Which of 9 films that contain aluminium has a surface energy of 1.0 J/m², within 0.1 J/m²? The search answers this by calculating one candidate at a time with PET-OMat-S+D3(BJ) in UPET. The mean nearest-neighbour distance of each candidate is known from earlier calculations. The table lists these values.

| candidate | crystal structure | film | mean nearest-neighbour distance (Å) |
|---|---|---|---|
| Al2GaAsP2(11-20) | P3m1 | 7.9 Å | 2.35 |
| AlGa3As2P2(010) | Cm | 3.9 Å | 2.34 |
| AlGaIn3As5(010) | Cm | 4.2 Å | 2.49 |
| Sc3AlN4(11-20) | R-3m | 6.3 Å | 2.01 |
| Al2Ga2InSb5(11-20) | R3m | 4.4 Å | 2.66 |
| GaAlN2(010) | Cm | 7.9 Å | 1.87 |
| Al2Ru(001) | Fddd | 4.4 Å | 2.57 |
| Al2BAs3(010) | Imm2 | 11.4 Å | 2.23 |
| Al3Ga2As3P2(100) | Imm2 | 5.9 Å | 2.40 |

Among films that contain aluminium, a larger mean nearest-neighbour distance mostly goes with a lower surface energy. The search uses this to pick candidates.

The first run is for AlGaIn3As5(010). It gives 0.6 J/m². This is below the target. The next crystal is Al3Ga2As3P2(100), whose mean nearest-neighbour distance of 2.40 Å is smaller. It gives 1.0 J/m². This value is close enough to the target. No further crystal is checked.